Finding a crystal with a given formation energy among crystals that contain titanium

The task is to find which of 17 crystals that contain titanium has a formation energy of -1.5522 eV/atom, give or take 0.1000 eV/atom. Each candidate is calculated in turn with PBEsol, using VASP. The starting point is the mean nearest-neighbour distance of each candidate, which earlier calculations have already supplied:

| candidate | structure | mean nearest-neighbour distance (Å) |
|---|---|---|
| TiSi | I-4m2 | 2.4903 |
| HfTi5Sn4 | P4/m | 2.7487 |
| Li8TiO6 | R-3 | 1.9224 |
| Zr2HfTiNb2N6 | Amm2 | 2.1778 |
| BaTiPCl | R3m | 2.6770 |
| Hf2TiMoN4 | I4/mmm | 2.1633 |
| Ti4Al3Si | Cmmm | 2.7523 |
| YTiS3 | cubic perovskite | 2.4972 |
| TiTa2C3 | Immm | 2.1866 |
| TiGe2SnO6 | R3m | 1.9552 |
| Ba2TiTaO6 | P4/mmm | 2.1679 |
| Ti2IrSi2 | P4/mbm | 2.4520 |
| Ti2NbAl5 | P4/mmm | 2.7629 |
| RbYTiO4 | I4mm | 2.1402 |
| TiNb4Ru5 | P4/mmm | 2.6924 |
| Sr2TiReO6 | Fm-3m | 2.1208 |
| Ti2TaVSi4Ge4 | C222 | 2.5448 |

Among crystals that contain titanium, a larger mean nearest-neighbour distance has mostly gone together with a higher formation energy in earlier results, and the search makes use of this.

Starting with Sr2TiReO6, we find a formation energy of -2.7195 eV/atom. The last result lies below the target, which calls for a larger mean nearest-neighbour distance. The candidate TiSi, at 2.4903 Å, yields -0.3458 eV/atom. The result is above the target. Turning to a crystal with a smaller mean nearest-neighbour distance, we pick RbYTiO4 (2.1402 Å) and get -2.9186 eV/atom. To bring the value up toward the target, we take Ti2IrSi2, with a larger mean nearest-neighbour distance of 2.4520 Å. Its result is -0.9656 eV/atom. To bring the value down toward the target, we take TiTa2C3, with a smaller mean nearest-neighbour distance of 2.1866 Å. Its result is -0.8095 eV/atom. The rule of thumb does not hold for TiTa2C3, whose result moved away from the target. Other things besides the mean nearest-neighbour distance matter, so the search continues. To bring the value down toward the target, we take Hf2TiMoN4, with a smaller mean nearest-neighbour distance of 2.1633 Å. Its result is -1.5537 eV/atom. This result is within the tolerance, and so this crystal is the answer to the search.